The aim is to find the share of Na replaced by Li at which Na5ReO6 (C2/m) has a lattice parameter a of 5.4006 Å, within 0.0300 Å. Method: PBEsol in VASP 6.6.1. The available settings are 0, 40, 80 and 100 %, and no others can be run.

Starting at 100 % gives 5.0302 Å.

Starting at the extreme setting left a value that is too low. Every remaining setting lies on one side. The next run uses 80 % and gives 5.0908 Å.

The direction holds, so the next run continues to 40 %. It gives 5.3930 Å.

Close enough to the target. Search finished after three runs.